Calculations with MACE-MPA-0, run in MACE 0.3.16, are used here to find which of 13 crystals of space group I4/mmm has a formation energy of -3.0172 eV/atom, within a tolerance of 0.1000 eV/atom, testing one candidate at a time. The starting point is the mean nearest-neighbour distance of each candidate, which earlier calculations have already supplied:

| candidate | mean nearest-neighbour distance (Å) |
|---|---|
| SiO2 | 1.62 |
| Fe2Pd3Pt2 | 2.67 |
| Bi2SeO2 | 2.53 |
| Na2Sn5Bi | 3.36 |
| Mn2Al | 2.42 |
| SrCaHf4Sn2O12 | 2.19 |
| SrMnSi2 | 2.62 |
| Ta2PbAs2O9 | 2.02 |
| Ta2Se5 | 2.47 |
| FeNi4Pt3 | 2.62 |
| FeCoNi4Pt6 | 2.65 |
| NbNi2Si2 | 2.35 |
| Co8Pt | 2.46 |

Among crystals of space group I4/mmm, a larger mean nearest-neighbour distance has mostly gone together with a higher formation energy in earlier results, and the search makes use of this.

The first candidate is Co8Pt, whose formation energy comes out at -0.0124 eV/atom. The result is above the target. Turning to a crystal with a smaller mean nearest-neighbour distance, we pick Ta2PbAs2O9 (2.02 Å) and get -2.0456 eV/atom. A straight line through the last two results puts the target at a mean nearest-neighbour distance of about 1.81 Å. Of the candidates left, SiO2 comes nearest (1.62 Å), and it gives -2.9723 eV/atom. This result is within the tolerance, and so this crystal is the answer to the search.